Finding a crystal of chosen transverse speed of sound among crystals that contain aluminium

One candidate at a time, the transverse speed of sound of 12 crystals that contain aluminium is calculated with PBEsol in the unnamed code until one comes to 5.587 km/s within 0.100 km/s.

For each candidate, the volume per atom from earlier calculations is as follows.

| candidate | volume per atom (Å³) |
|---|---|
| SrAlGaS4 (P4/nbm) | 22.90 |
| InAlSb2 (R3m) | 31.78 |
| AlB2N3 (Cmc2_1) | 7.20 |
| Al2Ga4Sb3As3 (P3m1) | 25.64 |
| Al2W5Mo (P-4m2) | 15.15 |
| Sc3Al3Ga2Ru (P-62m) | 17.28 |
| AlInAu2O4 (R-3m) | 12.75 |
| Al3InSe4 (Pm-3m) | 21.08 |
| Ti2AlRu (Heusler) | 14.88 |
| Al5GaN6 (P3m1) | 10.62 |
| Al2GaCd3Bi3Te3 (Cm) | 32.94 |
| Al7As6P (R3m) | 22.49 |

Among crystals that contain aluminium, a larger volume per atom has mostly gone with a lower transverse speed of sound in earlier results. The choice follows this. A first calculation, for Al2Ga4Sb3As3, gives 2.611 km/s. The result falls short, so a smaller volume per atom is tried: AlInAu2O4, at 12.75 Å³, gives 2.179 km/s. The rule of thumb fails for AlInAu2O4, whose result lies further from the target. The volume per atom is not the only factor. The search goes on. As the value is below the target, AlB2N3 is chosen next for its smaller volume per atom of 7.20 Å³. It yields 7.810 km/s. The straight line through the two latest results meets the target at a volume per atom near 9.39 Å³. The next candidate, Al5GaN6 (10.62 Å³), returns 5.567 km/s. Close enough to 5.587 km/s, so this crystal is the one looked for.